The task is to find, among 9 crystals with the wurtzite structure, a crystal with a cohesive energy of 5.66 eV/atom, within 0.10 eV/atom. We calculate the cohesive energy for one candidate after another, with PBEsol in VASP. The crystal structures used here had been relaxed beforehand with HSE06.

For every candidate the mean atomic mass is known in advance, as listed below.

```
candidate	mean atomic mass (u)
BAs	42.87
ZnS	48.72
MgO	20.15
BP	20.89
ZnO	40.69
SiGe	50.36
SiC	20.05
MgS	28.18
MgTe	75.95
```

The choice is guided by what earlier results show for crystals with the wurtzite structure. Within this group, a higher mean atomic mass mostly comes with a lower cohesive energy. Our starting candidate is BAs. Its cohesive energy turns out to be 5.07 eV/atom. That lies below the target, so we look for a lower mean atomic mass. The choice is MgS, whose mean atomic mass is 28.18 u, and the result is 3.96 eV/atom. The calculation for MgS moved away from the target. This shows that the mean atomic mass is not the only thing that counts, and we continue. We are below the target, and a crystal with a lower mean atomic mass comes next: SiC, at 20.05 u. Its result is 6.87 eV/atom. From a linear estimate based on the last two runs, the target should lie at a mean atomic mass near 23.43 u. The closest candidate left is BP, with 20.89 u. Its result is 5.72 eV/atom. The result lies within the tolerance, which makes this the crystal sought. No further candidates need to be checked.